**Finding the strain along [001] under uniaxial stress that gives SiO2 (Pna2_1) a target minimum direct gap**

This section determines the strain along [001] under uniaxial stress for which SiO2 (Pna2_1) attains a minimum direct gap of 5.958 eV, to within 0.007 eV, using LAK calculations in VASP 6.6.1. Before these calculations, the structures were relaxed with a different method, PBEsol. For this question, the available settings are -0.8, 0, +0.8 and +1.6 %. Runs at any setting in between cannot be made.

The first calculation, at -0.8 %, gives 6.106 eV. The search began at one of the two extreme settings, and the value obtained there was too high. This leaves only the settings on a single side as options, and +0.8 % was run next. It gave 6.009 eV. Drawing a straight line through the last two runs places the target near +1.64 %. The closest setting that can be used is +1.6 %, and there the result is 5.960 eV. With this result the target of 5.958 eV is met within the tolerance, and the search ends.